Screening crystals of space group I-4m2 that contain phosphorus by band gap

Looking for a band gap of 1.64 eV within 0.20 eV among 13 crystals of space group I-4m2 that contain phosphorus, calculating one candidate at a time with PBE in GPAW 26.7.0.

Earlier calculations give the mean nearest-neighbour distance for all candidates, collected in this table.

\begin{tabular}{lr}
\hline
candidate & mean nearest-neighbour distance (Å) \\
\hline
GaIn2P3 & 2.50 \\
In3SbP2 & 2.64 \\
In2BP3 & 2.33 \\
Al3As2P & 2.44 \\
Sc2AsPO8 & 1.73 \\
Ga3SbP2 & 2.47 \\
LuScAsP & 2.72 \\
LuScP2O8 & 1.68 \\
MgCuPCl & 2.50 \\
AlGa2P3 & 2.39 \\
YCoCuP2 & 2.43 \\
Ga2InSb2P & 2.61 \\
CeFeRuP2 & 2.46 \\
\hline
\end{tabular}

Earlier results for crystals of space group I-4m2 that contain phosphorus show that those with a larger mean nearest-neighbour distance mostly have a smaller band gap, which helps pick the next candidate. Starting with LuScAsP: 0.00 eV. Below target. Next is AlGa2P3, with a smaller mean nearest-neighbour distance (2.39 Å). Result: 1.71 eV. AlGa2P3 meets the target with 1.71 eV, after two runs.